A screen of crystals that contain strontium for a chosen effective hole mass

The goal is an effective hole mass of 0.91 mₑ, within 0.10 mₑ, among 12 crystals that contain strontium. Each candidate is calculated in turn, using PBE in GPAW 26.7.0. Below, each candidate is listed with its band gap from earlier calculations.

| candidate | structure | band gap (eV) |
|---|---|---|
| Ba2SrSn3O9 | P-3m1 | 0.581 |
| SrSn2PbO6 | I-42m | 1.368 |
| SrLaTlWO6 | F-43m | 2.259 |
| SrAl4PbTe8 | P422 | 1.468 |
| SrPbF4 | R-3m | 4.580 |
| Rb2Sr2I3Cl3 | Pmmm | 3.562 |
| SrCaO2 | R-3m | 3.448 |
| Sr2HgP2 | Ibam | 0.516 |
| BaSr2AsP | P4mm | 1.147 |
| BaSrMg4Bi4 | P-3m1 | 0.480 |
| Sr2ZnP2 | Ibam | 0.807 |
| Sr2HfPbO6 | Fm-3m | 2.418 |

The choice is guided by earlier results for crystals that contain strontium: where the band gap is larger, the effective hole mass is mostly larger as well.

The first candidate is Rb2Sr2I3Cl3, with an effective hole mass of 2.11 mₑ. Too high. Moving to a smaller band gap, we try Sr2HfPbO6 (2.418 eV) and get 1.29 mₑ. The linear estimate from the last two results is a band gap of about 1.888 eV. SrLaTlWO6, with 2.259 eV, is nearest among those left and gives 0.98 mₑ. With this result, the crystal that was looked for is found after three runs.